Biaxial strain in the (0001) plane required for a target minimum direct gap of BN (P6_3/mmc)

The biaxial strain in the (0001) plane is sought at which BN (P6_3/mmc) has a minimum direct gap of 4.19 eV within 0.01 eV. Each run is an r2SCAN calculation in GPAW 26.7.0. All calculations use structures relaxed earlier with rev-vdW-DF2. The choice of setting is restricted to -2.25, -1.5, -0.75 and 0 %.

The search begins at -2.25 %, giving 4.32 eV.

The first run used an extreme setting and gave a value that is too high, which leaves settings on one side only. The next is -0.75 %, giving 4.19 eV.

This meets the target within the tolerance, and no further runs are needed.